The search is among 13 crystals of space group Pmn2_1. The target is a density of 5.10 g/cm³, within 0.20 g/cm³. Calculations are made singly, with PBEsol in VASP 6.6.1. The mean atomic mass of each candidate is available beforehand. It is shown here.

| candidate | mean atomic mass (u) |
|---|---|
| VSO | 33 |
| LaIn2BiO6 | 67 |
| LiYTi2O6 | 29 |
| GaPt2Sb | 145 |
| SiGe7 | 67 |
| YTaO4 | 56 |
| HfMnSi2 | 72 |
| LaSc2AlO6 | 35 |
| HfTiN | 80 |
| PdPtSi2 | 89 |
| ZrTiN | 51 |
| Fe3NiB4 | 34 |
| FeCuSi2 | 44 |

It has been found for crystals of space group Pmn2_1 that, where the mean atomic mass is higher, the density is mostly higher as well. This guides the search.

1. The first choice is HfTiN, with a result of 9.82 g/cm³.
2. This is too high. So a crystal with a lower mean atomic mass is taken next: VSO, with 33 u. It gives 4.18 g/cm³.
3. From a straight line through the last two results, about 41 u is expected for the mean atomic mass. FeCuSi2 is nearest among those left, with 44 u. It gives 5.98 g/cm³.
4. By a linear estimate, a mean atomic mass of about 39 u is needed. The closest remaining candidate is LaSc2AlO6 (35 u). The result is 4.94 g/cm³.

The target of 5.10 g/cm³ is met by this crystal. The search stops here.